The task: find among 12 crystals that contain platinum one whose density of states near the Fermi level is 0.26 states/eV per atom, within 0.06 states/eV per atom. I worked through the candidates one at a time with revPBE in Quantum ESPRESSO 7.5. All structures were first relaxed with PBEsol, and the calculations start from those.

Each candidate's mean atomic mass was available before the search:

| candidate | structure | mean atomic mass (u) |
|---|---|---|
| Al4NiCu2Pt | P4/mmm | 61.1 |
| V3Pt2Re3 | P-6m2 | 137.7 |
| CoCu2Pt | Pmmm | 95.3 |
| CoNiPt2Si4 | Pm | 77.5 |
| Al4Co2NiPt | P4/mmm | 59.9 |
| PdPt3 | Cmmm | 172.9 |
| Pt3Rh | Cmmm | 172.0 |
| Co3Pt2Re3 | P-6m2 | 140.7 |
| AuPt3 | Cmmm | 195.6 |
| SrPt2As2 | P4/nmm | 125.5 |
| Co2Pt2Si3Ge | Pm | 83.1 |
| Al2NiCuPt | P3m1 | 74.3 |

Earlier results for crystals that contain platinum show that those with a higher mean atomic mass mostly have a higher density of states near the Fermi level, and I used this to guide my choice.

I started with PdPt3, which gives 1.80 states/eV per atom. Since the value is too high, I chose Al4NiCu2Pt, with a mean atomic mass of 61.1 u, which is lower. The result is 0.23 states/eV per atom. That value is what I was looking for, so the search ends with this crystal.